The target was a mean nearest-neighbour distance of 2.5801 Å for Zr3Ni3Sb4 (I-43d), within 0.0020 Å, reached by varying the pressure. The calculations used r2SCAN in the unnamed code. Runs were possible only at 0, 2.5, 5 and 7.5 GPa.

Run 1 was made at 0 GPa and gave 2.6084 Å. The last value came out too high. As pressure usually brings the atoms closer together, the appropriate side was clear, and 2.5 GPa produced 2.5937 Å. A straight line through the last two runs reached the target at about 4.8 GPa. The nearest available setting, 5 GPa, gave 2.5801 Å. As this lay within the tolerance, the search stopped here, having used three runs.